Crystals of three elements selected by band gap

This section identifies which of 11 crystals of three elements has a band gap of 1.06 eV, within 0.20 eV. The band gap is calculated for one candidate at a time with HISS in the unnamed code. The geometries used here come from an earlier relaxation with r2SCAN. The following table gives the known mean atomic mass of every candidate.

| candidate | structure | mean atomic mass (u) |
|---|---|---|
| Ga4In3Sb7 | R3m | 105 |
| ScAgO2 | R-3m | 46 |
| GaB2P3 | P3m1 | 31 |
| V2Si3Ge | Amm2 | 43 |
| KNbO3 | R3m | 36 |
| MgGa3Ni4 | R-3m | 59 |
| PdPt3Si4 | Pm | 100 |
| CdSnO3 | R32 | 56 |
| BeHg2S3 | Imm2 | 84 |
| Ca4Cl5F3 | Pm | 33 |
| La3AlO | Pm-3m | 92 |

The choice of candidates rests on a trend seen in earlier results for crystals of three elements, where a higher mean atomic mass mostly comes with a smaller band gap.

The search begins with V2Si3Ge, whose band gap comes out as 0.00 eV. This is too low, so a crystal with a lower mean atomic mass is taken next: GaB2P3, whose mean atomic mass is 31 u. It gives 1.08 eV. This crystal is therefore the one sought, and the search ends.